Dependence of the maximum atomic spin moment of SrMn2As2 (P-3m1) on biaxial strain in the (0001) plane

Calculations with PBEsol, carried out in Quantum ESPRESSO, are used to find the biaxial strain in the (0001) plane that brings the maximum atomic spin moment of SrMn2As2 (P-3m1) to 2.275 μB, within 0.020 μB. Runs exist for -2, -1, 0, +1 and +2 % only.

At 0 %, the starting point, the result is 2.365 μB. This is too high. A single run does not show which way to go, so a second run is made at -2 %. It gives 2.216 μB. On a straight line through the previous two results the target falls at about -1.2 %. Running at -1 %, the nearest setting, gives 2.272 μB. The search is complete after three runs, since the result lies within the tolerance.